Which of 12 crystals of space group R3m has a longitudinal speed of sound of 3.869 km/s, within 0.060 km/s? The longitudinal speed of sound is calculated with PBEsol in SIESTA 5.4.2, one candidate at a time.

For all candidates the mean atomic mass is known in advance, as listed here.

| candidate | mean atomic mass (u) |
|---|---|
| ZnHgTeSe | 118 |
| AlIn3Bi2P2 | 106 |
| MgZnSe2 | 62 |
| AlTlAsP | 84 |
| Cd2TeSe | 108 |
| CoPdSeO | 65 |
| ZnCd3Te3Se | 108 |
| GeSe | 76 |
| SnTe | 123 |
| ZnCd3SeS3 | 72 |
| InCuTeS | 85 |
| ScInO3 | 42 |

The choice is guided by earlier results for crystals of space group R3m: in these, a higher mean atomic mass mostly accompanies a lower longitudinal speed of sound.

The first candidate is Cd2TeSe, whose longitudinal speed of sound comes out as 3.337 km/s. Since the result is too low, InCuTeS is chosen next for its lower mean atomic mass of 85 u. The result is 3.741 km/s. From a straight line through the last two points, a mean atomic mass of about 78 u is expected to meet the target. GeSe comes closest at 76 u and gives 3.841 km/s. This lies within the tolerance of the target, and the crystal is the one looked for. The search ends after three runs.